### Crystals that contain silver screened for a wanted effective hole mass

Among 12 crystals that contain silver, we looked for an effective hole mass of 2.5 mₑ, within 0.1 mₑ. The effective hole mass was computed with PBE in Quantum ESPRESSO for one candidate at a time. The candidates and their minimum direct gap, taken from earlier calculations, are given below.

| candidate | structure | minimum direct gap (eV) |
|---|---|---|
| AgBS2 | I-42d | 2.24 |
| Cu3AgO2 | R-3m | 0.80 |
| AgReS4 | I4_1/amd | 1.33 |
| CsAg3O2 | P-3m1 | 1.47 |
| Cu2Ag2SO | Cmm2 | 0.64 |
| Li4AgCl5 | R-3m | 3.35 |
| Cu3Ag3N2 | P-4m2 | 0.58 |
| Li7AgO4 | R-3m | 2.64 |
| Cu7AgO4 | R-3m | 0.37 |
| LiTaNbAgO6 | C2 | 2.67 |
| Cu5AgI6 | Pm | 1.03 |
| CuAgCl2 | R3m | 0.31 |

We guided the choice by a trend seen in earlier results for crystals that contain silver. Those with a larger minimum direct gap mostly show a larger effective hole mass.

We began with Cu2Ag2SO, which gives 0.4 mₑ.

The value is too low. The next candidate, LiTaNbAgO6, has a larger minimum direct gap of 2.67 eV and gives 2.5 mₑ.

Its value matches 2.5 mₑ within the tolerance, so this crystal is the one we looked for.